## Biaxial strain in the (001) plane as a control on the volume per atom of WMo3S8 (Pmm2)

The aim here is to find the biaxial strain in the (001) plane at which WMo3S8 (Pmm2) attains a volume per atom of 18.14 Å³, to within 0.05 Å³. The volume per atom is computed with PET-OMat-S+D3(BJ) in UPET. No settings other than 0, +0.8, +1.6 and +2.4 % were considered in the runs.

A first calculation at 0 % gives a value of 17.53 Å³. The current value is too low, and the physics offers a clear guide here: stretching a crystal usually gives it more volume. Following this, the search turns to +1.6 %, where the value is 18.00 Å³. Fitting a straight line to the last two results gives an estimate of about +2.08 %. The nearest available choice is +2.4 %, where the calculation returns 18.24 Å³. It is not possible to reach 18.14 Å³ within the tolerance with the available settings. The two neighbouring settings +1.6 % and +2.4 % give results on either side of it, the closer being +2.4 % at 18.24 Å³. Taking a straight line between them, the target would correspond to about +2.07 %.